The aim is to find the biaxial strain in the (11-20) plane at which the band gap of Mg3Zn4O7 (R3m) reaches 1.104 eV, within 0.001 eV. Calculations with PBE in CP2K 2026.2 are used. Calculations are available only at -1, 0, +1 and +2 %.

A first run at 0 % gives 1.101 eV.
The value is too low. With a single run the direction is unclear, so a second run is made at −1 %. It gives 1.104 eV.
The result is within tolerance, which ends the search after two runs.